Our question concerns Ti3VSi4 (Pm): what pressure brings its density to 4.62 g/cm³, give or take 0.02 g/cm³? To find out, we run PBE calculations in SIESTA. You are limited to the settings 0, 5, 10, 15 and 20 GPa, and no runs can be made at values in between.

A first run at 0 GPa gives a value of 4.37 g/cm³. Our current result is too low, and we know that pressure raises the density. This tells us which side of the range to search, and the next run, with 10 GPa, gives 4.63 g/cm³. This meets the target of 4.62 g/cm³ within the tolerance, and the search is complete. Interpolated between the runs, the setting for exactly 4.62 g/cm³ comes out at around 9.62 GPa.